This section determines the strain along [111] under uniaxial stress at which InAs (zinc blende) has a transverse strain of 0.177 %, to within 0.040 %, using LDA calculations in Quantum ESPRESSO. Only a fixed set of settings could be run, namely -1.5, -0.75, +0.75 and +1.5 %.

I began at +0.75 %, which gave -0.186 %. The last result was too low, and because a crystal that is stretched in one direction usually shrinks across it, the following run used -0.75 %. It returned 0.201 %. Since this value lies within the tolerance, no further runs were needed, and the search took two runs in total. An interpolation between the runs places the exact value of 0.177 % at about -0.657 %.